The task is to find the pressure at which Zn2SeS (R3m) has a mean nearest-neighbour distance of 2.3686 Å, to within 0.0020 Å. Calculations with Stillinger-Weber, run in LAMMPS 22 Jul 2025, are used for this. Only the settings 0, 1.5, 3 and 4.5 GPa can be computed.

The search starts at 4.5 GPa. The result there is 2.3465 Å.

The current value is too low, and pressure usually brings the atoms closer together. Accordingly, 1.5 GPa is chosen next. It gives 2.3699 Å.

The result lies within the tolerance of the target value, and the search stops after two runs.